Calculations with PBE in Quantum ESPRESSO serve to find the pressure at which the volume per atom of Na2Pb2I3Cl3 (P-4m2) equals 41.97 Å³ within 0.20 Å³. Calculations are available only at 0, 0.5, 1 and 2 GPa.

Starting at 2 GPa, the result is 38.72 Å³. It is known that pressure lowers the volume per atom. As the current value is too low, the next run uses 0.5 GPa and gives 41.53 Å³. Since the last step fell short in the right direction, the next run goes on to 0 GPa and gives 42.75 Å³. The target of 41.97 Å³ lies between the results for the neighbouring settings 0 GPa and 0.5 GPa, yet neither comes within the tolerance. The closer is 0.5 GPa, with 41.53 Å³, and a straight line between the two results reaches the target at about 0.32 GPa.